### Determination of the strain along [0001] under uniaxial stress yielding a specified volume per atom for SiGe (P3m1)

The question is at which strain along [0001] under uniaxial stress the volume per atom of SiGe (P3m1) comes to 21.37 Å³, within 0.02 Å³. It was answered by calculations with Tersoff using LAMMPS. Results can be obtained at -0.75, 0, +0.75 and +1.5 %, and at no other settings.

A first run was made at 0 % and gave 21.28 Å³. The result up to this point was too low. This, together with the fact that stretching a crystal usually gives it more volume, led to +0.75 % being calculated next, and 21.38 Å³ was obtained. This lies within the tolerance, and the search was ended after two runs. By interpolation between the runs, a value of exactly 21.37 Å³ would be reached at about +0.675 %.